**Maximum zone-centre phonon frequency without LO shift as a selection criterion within crystals of space group Pmm2**

The question here is which of 8 crystals of space group Pmm2 has a maximum zone-centre phonon frequency without LO shift of 831.51 cm⁻¹, within 50.00 cm⁻¹. The maximum zone-centre phonon frequency without LO shift was calculated with rev-vdW-DF2 in VASP 6.6.1, for one candidate at a time.

The table below gives the mean nearest-neighbour distance for each candidate, as obtained in earlier calculations.

```
candidate  mean nearest-neighbour distance (Å)
CdSnBiSb                                  3.05
NbPb2BiO6                                 2.09
AlGaSbP                                   2.48
Pb4TeSeS2                                 2.83
Al2B2SbN3                                 1.66
SnPbNF                                    2.27
Al2B2AsN3                                 1.64
TiSiTe2                                   2.71
```

For crystals of space group Pmm2, earlier results indicate that the maximum zone-centre phonon frequency without LO shift is mostly lower where the mean nearest-neighbour distance is larger. The choice of candidates follows this trend.

The first candidate is Al2B2AsN3, whose maximum zone-centre phonon frequency without LO shift comes out as 1428.88 cm⁻¹. Since the result is too high, we moved to a larger mean nearest-neighbour distance and calculated SnPbNF (2.27 Å), obtaining 467.47 cm⁻¹. Fitting a straight line to the last two results gives a mean nearest-neighbour distance of about 2.03 Å for the target. The next candidate is NbPb2BiO6 (2.09 Å), the nearest one remaining, which gives 800.91 cm⁻¹. That matches the target of 831.51 cm⁻¹, so this is the crystal sought, found after three runs.